You wanted to know which of the 14 crystals that contain arsenic has a band gap of 1.364 eV, within 0.040 eV. Since the band gap has to be calculated for one candidate at a time, I ran them one after another with PBE in FLEUR.

For every candidate the mean atomic mass was already available, as the table below shows.

| candidate | mean atomic mass (u) |
|---|---|
| GaAs (wurtzite) | 72.32 |
| Ga2AsN (P3m1) | 57.09 |
| Al4AsP3 (R3m) | 34.47 |
| Ga4SbAsP2 (Pmm2) | 67.19 |
| KMgAs (P4/nmm) | 46.11 |
| AlIn2As2P (I-4m2) | 72.91 |
| Al2Ga2BiAs3 (Pm) | 78.39 |
| GaIn2As2P (I-4m2) | 80.03 |
| Si3As4 (P-43m) | 54.85 |
| BaPbAsI (Pmm2) | 136.59 |
| AlInAs2 (P-4m2) | 72.91 |
| Al2GaSbAs2 (I-4m2) | 65.88 |
| HfTa3As2C2 (P3m1) | 111.90 |
| In3SbAsP (Cm) | 95.35 |

Earlier results for crystals that contain arsenic show that those with a higher mean atomic mass mostly have a smaller band gap, and I used this to guide the choice.

The first candidate was Ga2AsN, with a band gap of 0.000 eV. To bring the value up, the next candidate needed a lower mean atomic mass, so I took Al4AsP3 (34.47 u), which gave 1.350 eV. That makes this crystal the one being looked for, and the search stops here.